We look for a crystal with a shear modulus of 21 GPa, allowing 1 GPa, among 10 crystals that contain chlorine. One candidate at a time is calculated with PET-OMAD-S in UPET.

Earlier calculations give the mean nearest-neighbour distance for every candidate, as listed below.

```
candidate   structure  mean nearest-neighbour distance (Å)
K2ICl          P4/mmm                               3.3443
Sr4H4Br3Cl       I4mm                               2.6877
CsSnI2Cl       P4/mmm                               3.1455
BaSr3Cl8        Pm-3m                               3.0151
GeSnSbCl         Amm2                               2.9000
KLaAsCl           R3m                               3.0395
Mg2CdPCl3      P4/mmm                               2.5785
Rb4Br3Cl        Pm-3m                               3.3888
LaTlAsCl          R3m                               2.9585
InCl             Cmcm                               2.8303
```

Within crystals that contain chlorine, the shear modulus has mostly been lower where the mean nearest-neighbour distance is larger, according to earlier results. This rule, limited to crystals that contain chlorine, steers the choice of candidates.

The first candidate is Mg2CdPCl3, with a shear modulus of 33 GPa. The value is too high. A larger mean nearest-neighbour distance should help, so LaTlAsCl (2.9585 Å) is next. Its result is 10 GPa. The last two points, on a straight line, reach the target at a mean nearest-neighbour distance near 2.7768 Å. The nearest candidate still untried is InCl (2.8303 Å), which gives 8 GPa. The rule of thumb fails for InCl, whose result lies further from the target. Something besides the mean nearest-neighbour distance plays a part, and the search continues. Since the result lies below the target, we turn to a crystal with a smaller mean nearest-neighbour distance. This is Sr4H4Br3Cl, at 2.6877 Å, and it gives 21 GPa. The search ends with this crystal, after four runs.